To find a crystal among 12 crystals of three elements with a maximum zone-centre phonon frequency without LO shift of 101.82 cm⁻¹, within 9.00 cm⁻¹, the candidates were calculated one by one with PET-OMAD-S, using UPET.

Earlier calculations had provided the mean nearest-neighbour distance for every candidate. These values are given in the following table.

```
candidate,structure,mean nearest-neighbour distance (Å)
SiPbAs2,I-42d,2.52
W3MoSi8,Cmmm,2.59
TiAl2W5,P-4m2,2.54
AlGa3P4,P3m1,2.36
Al6BiSb5,P-4m2,2.67
TiCoSi,Pnma,2.37
CuAgAu,I4mm,2.67
MgNi2Sn,Heusler,2.64
Ca2CdPd2,Immm,2.81
In5As3P2,R3m,2.58
CsPbBr3,cubic perovskite,3.18
Ga4In3As7,R3m,2.50
```

Earlier results for crystals of three elements showed that those with a larger mean nearest-neighbour distance mostly had a lower maximum zone-centre phonon frequency without LO shift, and this guided the choice of candidates. Starting with TiAl2W5, the maximum zone-centre phonon frequency without LO shift was found to be 344.31 cm⁻¹. As the result lay above the target, CsPbBr3 was taken next for its larger mean nearest-neighbour distance of 3.18 Å, and it gave 97.06 cm⁻¹. This crystal therefore matched the target of 101.82 cm⁻¹, and the search was complete after two runs.